# Dependence of the mean nearest-neighbour distance of TiCrP (P-62m) on pressure

The aim is to find the pressure at which the mean nearest-neighbour distance of TiCrP (P-62m) reaches 2.3473 Å, within 0.0030 Å. This is determined with PBEsol calculations in VASP 6.6.1. Runs are available at 0, 5, 10, 15 and 20 GPa and at no intermediate or further settings.

A first run at 5 GPa results in 2.3624 Å.

So far the result is too high. From physics, pressure usually brings the atoms closer together. Accordingly, 10 GPa was run next, and it gave 2.3471 Å.

This is within the tolerance, so the search ends after two runs.

Interpolated between the calculated points, the setting for exactly 2.3473 Å is about 9.93 GPa.